At what biaxial strain in the (110) plane does the volume per atom of GaInTe2 (I4/mcm) come to 30.113 Å³, within 0.080 Å³? Calculations with r2SCAN in the unnamed plane-wave code answer this. The available settings are limited to -2, -1, 0, +1 and +2 %.

The first calculation is done at 0 %. It comes out at 30.923 Å³. Our current value is too high, and stretching a crystal usually gives it more volume. The search therefore moves to -1 %, which gives 30.541 Å³.

Drawing a straight line through the last two results, we expect the target near -2.1 %. We take the closest available setting, -2 %, and get 30.146 Å³. That is within the tolerance, so the search ends here.

Here is a summary of all the runs above, kept in the order in which they were carried out.

```
strain (%)  volume per atom (Å³)
0                         30.923
-1                        30.541
-2                        30.146
```